**Finding the share of Al replaced by In at which AlSb (zinc blende) attains a chosen volume per atom**

I sought the share of Al replaced by In at which the volume per atom of AlSb (zinc blende) reaches 32.898 Å³ within 0.300 Å³, using PET-OMAD-S calculations in UPET 0.3.1. Calculations can be carried out only at the following settings: 0, 25, 50, 75 and 100 %.

My first run used 50 % and gave a value of 31.726 Å³. With the result below the target and no direction yet known, I tried 25 % next, which gave 30.341 Å³. The last two runs, joined by a straight line, point to about 71 %. At 75 %, the closest available setting, I obtained 33.078 Å³. With this value inside the tolerance, I stopped the search after three runs in total.